Crystals that contain germanium: finding a match for a target linear thermal expansion coefficient at 300 K

Goal: find, among 13 crystals that contain germanium, a crystal with a linear thermal expansion coefficient at 300 K of 8 ×10⁻⁶/K, within 1 ×10⁻⁶/K. We run PBEsol in VASP on one candidate at a time.

Here is the shear modulus of each candidate, from earlier calculations:

```
candidate         structure  shear modulus (GPa)
CaMgGe         half-Heusler                30.91
SiGe2C                P-4m2                75.64
LaGe                   Pnma                41.01
YAlGe                I4_1md                50.92
GeSnPb2               P-4m2                16.01
Sr3Ga3SiGe2H3            R3                43.40
Si4GeC3               P-43m               106.42
SiGe2              I4_1/amd                54.87
Ca3Ga3GeSn2H3            R3                35.89
SiGe3C4               P-43m               159.54
ZrPdGe         half-Heusler                59.06
Hf2Ni2GeSn            P-4m2                86.90
SiGe3                 P-4m2                53.36
```

So to pick the next candidate, we lean on what earlier results show for crystals that contain germanium: those with a higher shear modulus mostly have a smaller linear thermal expansion coefficient at 300 K. We begin with SiGe3C4 and get a linear thermal expansion coefficient at 300 K of 3 ×10⁻⁶/K. This is too low. A crystal with a lower shear modulus is next. This is Si4GeC3, with a shear modulus of 106.42 GPa. It gives 3 ×10⁻⁶/K. Too low. Next is SiGe2C, whose shear modulus is lower at 75.64 GPa, and it gives 5 ×10⁻⁶/K. A straight line through the last two results puts the target at a shear modulus of about 29.47 GPa. The closest remaining candidate is CaMgGe, at 30.91 GPa, and it gives 15 ×10⁻⁶/K. From a straight line through the last two results, the target sits at about 62.22 GPa in shear modulus. Nearest of the remaining candidates is ZrPdGe (59.06 GPa), which gives 8 ×10⁻⁶/K. This one meets the target of 8 ×10⁻⁶/K within the tolerance, which makes it the crystal we were after.